The aim was to find the biaxial strain in the (0001) plane at which the mean nearest-neighbour distance of InN (wurtzite) reached 2.1740 Å, within 0.0010 Å. Each run was a PBEsol calculation in VASP 6.6.1. Only 0, +1.2, +2.4 and +3.6 % were available as settings for the runs.

The starting point was 0 %, where the value came out as 2.1572 Å. At this point the result was too low. It is known that stretching a crystal usually moves its atoms apart, so the search moved to +2.4 %. This gave 2.1771 Å. The target was enclosed by the results at 0 % and +2.4 %, and +1.2 %, lying between them, came next. The value there was 2.1699 Å. Between the adjacent settings +1.2 % and +2.4 %, the result passed through 2.1740 Å without either value landing within the tolerance. The recorded best was +2.4 %, with 2.1771 Å. On a straight line between the two results, the target would be reached at about +1.9 %.